Target: a band gap of 0.73 eV for MgZn5O6 (P3m1), within 0.05 eV. Setting varied: share of Zn replaced by Cd. Method: r2SCAN in the unnamed plane-wave code. The structures used here come from an earlier relaxation with PBE. Values are available at 0, 20, 60, 80 and 100 %. Other settings have no entries.

The search begins at 0 %, with a result of 1.42 eV. The first run used a setting at one end of the range. Its result was too high. Only settings on one side are left. The next run uses 20 % and gives 0.76 eV. That is within the tolerance. In total the search took two runs.